**Candidates for a given density of states near the Fermi level among films with (010) faces**

Among 14 films with (010) faces, a crystal with a density of states near the Fermi level of 0.33 states/eV per atom, within 0.03 states/eV per atom, is sought. Candidates are calculated one after the other with PBE in Quantum ESPRESSO. Values of mean nearest-neighbour distance from earlier calculations are given below for each candidate.

<table>
<tr><th>candidate</th><th>crystal structure</th><th>film</th><th>mean nearest-neighbour distance (Å)</th></tr>
<tr><td>HfMo(010)</td><td>Cmmm</td><td>12.3 Å</td><td>2.772</td></tr>
<tr><td>HgPd2Pt(010)</td><td>C2/m</td><td>7.3 Å</td><td>2.725</td></tr>
<tr><td>Zr2HfMoC4(010)</td><td>Cm</td><td>6.5 Å</td><td>2.115</td></tr>
<tr><td>Ni2SiGe(010)</td><td>Pmn2_1</td><td>10.7 Å</td><td>2.331</td></tr>
<tr><td>In2Ir(010)</td><td>Fddd</td><td>5.0 Å</td><td>2.676</td></tr>
<tr><td>AgW2(010)</td><td>Fmmm</td><td>6.6 Å</td><td>2.676</td></tr>
<tr><td>ZrTiSi4(010)</td><td>P2_1/m</td><td>7.3 Å</td><td>2.490</td></tr>
<tr><td>HfSi(010)</td><td>Pnma</td><td>5.7 Å</td><td>2.542</td></tr>
<tr><td>B3PN2(010)</td><td>Cm</td><td>8.0 Å</td><td>1.483</td></tr>
<tr><td>TiNb2Mo(010)</td><td>–</td><td>9 Å, Ti at the surface</td><td>2.760</td></tr>
<tr><td>CaSb2(010)</td><td>P2_1/m</td><td>10.7 Å</td><td>3.035</td></tr>
<tr><td>TiIrO4(010)</td><td>Cmmm</td><td>13.1 Å</td><td>1.952</td></tr>
<tr><td>HfTa2NbO8(010)</td><td>Imm2</td><td>7.0 Å</td><td>1.976</td></tr>
<tr><td>MoSi2C3(010)</td><td>Imm2</td><td>9.7 Å</td><td>1.849</td></tr>
</table>

Earlier results for films with (010) faces show that those with a larger mean nearest-neighbour distance mostly have a higher density of states near the Fermi level. This trend is used to guide the choice of candidates. A first calculation was made for HgPd2Pt(010), giving 1.11 states/eV per atom. That is too high, so the next candidate should have a smaller mean nearest-neighbour distance: MoSi2C3(010), with a mean nearest-neighbour distance of 1.849 Å. It gives 0.35 states/eV per atom. The result matches the target, 0.33 states/eV per atom, and this crystal is accepted. The search is completed after two runs.